### As2H2C9S2Cl2 (P-1): adjusting pressure to reach a chosen maximum zone-centre phonon frequency without LO shift

We want to find the pressure at which the maximum zone-centre phonon frequency without LO shift of As2H2C9S2Cl2 (P-1) reaches 3121.2 cm⁻¹, within 2.0 cm⁻¹. To answer this, we run calculations with rVV10 in the unnamed plane-wave code. Our runs are limited to the settings 0, 0.5, 1 and 2 GPa.

The first run, at 0 GPa, gives 3104.0 cm⁻¹. I start at one end of the range, and the result falls short. This leaves settings on one side only. With 0.5 GPa, the value becomes 3110.4 cm⁻¹. Drawing a straight line through the last two results, we place the target at about 1.34 GPa. At 1 GPa, the nearest setting we can use, the result is 3116.1 cm⁻¹. The last step goes in the right direction but not far enough, so we move on to 2 GPa. This gives 3127.2 cm⁻¹. Settings 1 GPa and 2 GPa sit next to each other, and their results enclose 3121.2 cm⁻¹. Neither one is close enough, so the search ends without a match. The nearest result comes from 1 GPa (3116.1 cm⁻¹). Interpolating linearly between them gives about 1.46 GPa.